# Ga3Pt5 (Cmmm): choice of pressure for a target lattice parameter b

This entry looks for the pressure at which Ga3Pt5 (Cmmm) has a lattice parameter b of 7.8453 Å, within 0.0090 Å. The runs use PET-MAD-S 1.6 in UPET 0.3.1. Runs are available only at 0, 5, 10 and 15 GPa.

The first calculation is done at 0 GPa. It gives 8.0219 Å. The last result was too high. The choice of the next setting follows from the fact that pressure usually shortens the lattice parameters. That setting is 10 GPa. It yields 7.8926 Å. The next setting comes from a straight line through the last two runs, which gives about 13.7 GPa. The nearest available choice is 15 GPa. The run there gives 7.8425 Å. This is within the tolerance of the target. The search ends.